Our goal is to find, among 8 crystals that contain yttrium, a crystal with a Young's modulus of 65.8 GPa, to within 2.0 GPa. The Young's modulus is calculated with BEEF-vdW in VASP 6.6.1, one candidate at a time.

Here is the formation energy for each candidate, known from earlier calculations:

| candidate | structure | formation energy (eV/atom) |
|---|---|---|
| YGaO3 | cubic perovskite | -2.4790 |
| Y3AlO | Pm-3m | -1.3943 |
| Y3InO | Pm-3m | -1.4408 |
| Y3ScO | Pm-3m | -1.1398 |
| Y3GaO | Pm-3m | -1.4314 |
| Y2Sc2O | P4/mmm | -1.1615 |
| BaYSe2F | P4/mmm | -2.6298 |
| Y3Al4Ni | Im-3m | -0.2150 |

Earlier results for crystals that contain yttrium show that those with a higher formation energy mostly have a lower Young's modulus, and we use this to guide the choice.

First up is YGaO3, with a Young's modulus of 254.5 GPa.

The result exceeds the target, so a higher formation energy is needed. Y3Al4Ni has -0.2150 eV/atom and gives 65.3 GPa.

This result is close enough to 65.8 GPa, which makes it the crystal we were after.